The aim is to find the strain along [111] under uniaxial stress that gives PbSe (rock salt) a volume per atom of 29.24 Å³, within 0.02 Å³. This is worked out with a series of calculations using r2SCAN in the unnamed code. The possible settings are -3.6, -2.4, -1.2 and 0 %. Runs at other values are not an option.

We start at 0 % and get 29.47 Å³. The value so far is too high. Since stretching a crystal usually gives it more volume, the next setting to try is -1.2 %, which gives 29.36 Å³.

Drawing a straight line through the last two results puts the target near -2.5 %. We take -2.4 %, the closest setting on offer, and get 29.25 Å³. With this result inside the tolerance, the search is complete after three runs.